The task is to pick from 13 crystals that contain bismuth the one whose transverse speed of sound is 3.223 km/s, to within 0.070 km/s. Each candidate in turn is calculated with SevenNet-0+D3(BJ), using SevenNet 0.13.0.

Earlier calculations give the volume per atom of each candidate:

```
candidate      structure  volume per atom (Å³)
Bi3AsO7              P-1                  14.1
Al2BiAs            P-4m2                  26.7
Sr2ZnBiP          P2_1/m                  30.3
Bi4BrCl3O4          Amm2                  19.1
Ga4BiSb3           P-4m2                  29.5
NaZr2BiO6         P4/mmm                  14.1
LiTi2BiO6         P4/mmm                  11.5
LiSn2BiO6         P4/mmm                  13.2
NaHf2BiO6         P4/mmm                  13.6
Sc3BiO6               R3                  12.6
TaBi3O7              P-1                  14.8
Na2Sr6BiSbO12        R-3                  15.0
NaSn2BiO6         P4/mmm                  13.3
```

In crystals that contain bismuth, a larger volume per atom tends to come with a lower transverse speed of sound. Earlier results show this, and it steers the next pick.

Starting with Bi4BrCl3O4, we obtain 1.787 km/s. This lies below the target. We move to a smaller volume per atom and pick LiTi2BiO6 (11.5 Å³). It gives 3.463 km/s. The last two results, joined by a straight line, point to a volume per atom of about 12.6 Å³. Nearest among the remaining crystals is Sc3BiO6, with 12.6 Å³. Its result is 3.213 km/s. This is the crystal we looked for.